### Selection from films with (001) faces by surface energy

Which of 11 films with (001) faces has a surface energy of 1.727 J/m², within 0.090 J/m²? To answer this, the surface energy was calculated for one candidate at a time with r2SCAN+SOC in the unnamed code.

Each candidate's mean nearest-neighbour distance has been obtained in earlier calculations. The values are summarised in the following table.

| candidate | crystal structure | film | mean nearest-neighbour distance (Å) |
|---|---|---|---|
| Cu3Sn(001) | Pmmn | 14.3 Å | 2.5919 |
| ThB12(001) | Fm-3m | 7.6 Å | 1.7628 |
| Rh2WO6(001) | P4_2/mnm | 4.5 Å | 1.9011 |
| InTe(001) | rock salt | 15.7 Å | 3.0788 |
| CaRu4Sn6(001) | I-42m | 4.9 Å | 2.7737 |
| ZrN(001) | rock salt | 18.2 Å | 2.2566 |
| La2BiTe(001) | I4_1/amd | 9.7 Å | 3.2113 |
| HfC(001) | rock salt | 9.3 Å | 2.2704 |
| Hf2TiCN2(001) | I4/mmm | 13.7 Å | 2.1822 |
| Ta4NbC4(001) | I4/m | 6.7 Å | 2.1353 |
| Nb2W(001) | I4/mmm | 14.6 Å | 2.7605 |

Earlier results for films with (001) faces show that those with a larger mean nearest-neighbour distance mostly have a lower surface energy. This trend guided the choice of candidates.

1. First in line is La2BiTe(001), yielding 0.473 J/m².
2. Since the value falls short, a candidate with a smaller mean nearest-neighbour distance comes next. That is Cu3Sn(001) (2.5919 Å), which gives 0.889 J/m².
3. Since the value is below the target, the next choice is Ta4NbC4(001), whose mean nearest-neighbour distance is smaller at 2.1353 Å. The result is 1.889 J/m².
4. The linear estimate based on the last two results is a mean nearest-neighbour distance of about 2.2093 Å. Of the candidates not yet calculated, Hf2TiCN2(001) (2.1822 Å) lies nearest and yields 1.156 J/m².

No crystal meeting the criterion was found. Taken together, the computed results and the search rule place the required mean nearest-neighbour distance between 2.1353 Å and 2.1822 Å, and none of the candidates not yet computed lies in this window. The nearest value obtained was 1.889 J/m², for Ta4NbC4(001).